## Search among crystals that contain magnesium for a target band gap

This search covers 11 crystals that contain magnesium. It looks for a band gap of 0.811 eV, within 0.200 eV. Each run is an LDA calculation in VASP for a single candidate. The geometries come from a prior relaxation with r2SCAN. For each candidate, the mean atomic mass is already known. It is given below.

\begin{tabular}{lrr}
\hline
candidate & structure & mean atomic mass (u) \\
\hline
MgV2O6 & C2/m & 24.69 \\
Mg6AuSb & Amm2 & 58.07 \\
Mg6PdSb & Amm2 & 46.75 \\
MgGeSnO5 & Amm2 & 36.95 \\
MgZn2CdO4 & Amm2 & 41.43 \\
MgPd3 & I4/mmm & 85.89 \\
NaMgF3 & Cmcm & 20.86 \\
MgSiN2 & R-3m & 20.10 \\
K3Mg2CdF9 & P-3m1 & 29.95 \\
Mg2Bi3SbO12 & Cmm2 & 54.96 \\
Mg3N2 & R-3c & 20.19 \\
\hline
\end{tabular}

The choice of candidates relies on earlier results for crystals that contain magnesium. There, the band gap mostly falls as the mean atomic mass rises. Those with a higher mean atomic mass mostly have a smaller band gap. The search starts with Mg6AuSb. The calculated band gap is 0.000 eV. Since the value is too low, Mg2Bi3SbO12 follows. Its mean atomic mass of 54.96 u is lower. The calculation gives 0.000 eV. The result falls short. The search moves to a lower mean atomic mass. The candidate is Mg6PdSb, at 46.75 u. The result is 0.000 eV. The last result is too low. A crystal with a lower mean atomic mass is next. This is MgZn2CdO4, with a mean atomic mass of 41.43 u. It gives 0.682 eV. The tolerance is met. This crystal is the result of the search.